The goal was to find, among 9 crystals that contain iron, a crystal with a net spin moment per atom of 1.858 μB, give or take 0.050 μB. Candidates were calculated one by one with LDA in SIESTA 5.4.2. The calculations started from structures that had already been relaxed with PBEsol.

The table below shows the density of states near the Fermi level for every candidate, taken from earlier calculations.

```
candidate   structure  DOS within 0.2 eV of the Fermi level (states/eV per atom)
Fe2Co3Pt3        P4mm                                                       0.89
Fe3NiPt3Ir       P2/m                                                       0.82
MnFe4Co            Pm                                                       1.28
MnFeCo5Pt        Pmmm                                                       1.82
FePd             R-3m                                                       0.85
Fe2PdPt          Pmmm                                                       0.66
Fe2Co            Fmmm                                                       0.95
Sr2FeCuO6       Fm-3m                                                       0.48
Sr2FeCoO6       Fm-3m                                                       0.42
```

Previous calculations on crystals that contain iron had shown a tendency for the net spin moment per atom to be larger when the density of states near the Fermi level was higher. That tendency guided which candidate came next. First came Fe2Co3Pt3, and its net spin moment per atom turned out to be 1.414 μB. Since the value was below the target, MnFe4Co was tried next, with a higher density of states near the Fermi level of 1.28 states/eV per atom. The result was 1.885 μB. This crystal met the target, and the search ended there.